The search concerns ZrPtSe3S (single layer) and asks which biaxial strain in its plane brings its minimum direct gap to 1.722 eV, within 0.006 eV. The answer is obtained from HSE06@PBE calculations in GPAW. Prior to these calculations, the structures had been relaxed with PBEsol. Calculations are available only at -1.5, -0.75, 0, +0.75 and +1.5 %.

A first calculation at -0.75 % yields 1.663 eV. This is below the target. As a single run does not show which direction to take, a second run is made at 0 %. It gives 1.694 eV. On a linear estimate from the last two points, the target would be met at about +0.68 %. A run at +0.75 %, the nearest setting available, gives 1.722 eV. The value is thus close enough to the target of 1.722 eV, and the search concludes.